Volume per atom of Sc2Al2InN5 (R-3m) against biaxial strain in the (11-20) plane, aiming for a target value

Runs with PET-MAD-S 1.6 in UPET are used to pin down the biaxial strain in the (11-20) plane at which the volume per atom of Sc2Al2InN5 (R-3m) equals 9.85 Å³, to within 0.03 Å³. Worth bearing in mind that runs are limited to -3.6, -2.4, -1.2 and 0 %.

We begin at -2.4 %, which gives 9.95 Å³.

Because stretching a crystal usually gives it more volume, and the current value is too high, -3.6 % is the setting to try next. It gives 9.78 Å³.

No setting hits the target. -3.6 % and -2.4 % are neighbours and 9.85 Å³ lies between their results, but neither is within the tolerance. Closest is -3.6 % at 9.78 Å³. A straight line between the two reaches 9.85 Å³ at about -3.1 %.